The task is to determine the biaxial strain in the (0001) plane at which the minimum direct gap of AlBiO3 (R3m) reaches 4.120 eV, within 0.008 eV. This is addressed by calculations with mBJ in VASP. The calculations were performed on structures that had been relaxed beforehand with r2SCAN. Calculations are available only at the following settings: -1.5, 0, +1.5 and +3 %.

At +1.5 %, the initial run gives 4.071 eV.

Since the result falls short of the target and the direction is not yet known, a further run is made at -1.5 %, giving 3.957 eV.

A straight line through the last two runs reaches the target at about +2.8 %. The nearest available setting is +3 %, which gives 4.116 eV.

This is within the tolerance of the target, and the search ends.